Ni3Ag3Sn2 (P4mm): solving for the pressure at a given mean nearest-neighbour distance

Question: at which pressure does the mean nearest-neighbour distance of Ni3Ag3Sn2 (P4mm) reach 2.6770 Å, within 0.0020 Å? We answer it with calculations using MACE-MPA-0 in MACE. The available settings are 0, 2, 4 and 6 GPa. There are no runs at any other setting.

Starting point: 6 GPa, which gives 2.6552 Å. Current value: too low. The physics says that pressure usually brings the atoms closer together, so the next setting is 2 GPa, and it yields 2.6782 Å. That is close enough to 2.6770 Å, within the tolerance, so the search ends after two runs.